To find the thickness of a film with (010) faces that brings the minimum direct gap of LiGaS2 (Pna2_1) to 2.774 eV (within 0.001 eV), I ran a series of LDA calculations with VASP 6.6.1. Before these calculations, the structures had been relaxed with a different method, PBEsol. Only the following settings are available for the runs: 3.9, 7.9, 11.8 and 15.8 Å.

A first calculation at 3.9 Å comes out at 3.062 eV. Too high on the first try, and that try was already at one end of the range. So the remaining candidates all lie on one side, and the next run uses 11.8 Å, giving 2.777 eV. Right direction, not far enough yet. The run at 15.8 Å gives 2.774 eV. That meets the target within the tolerance, and the search ends here.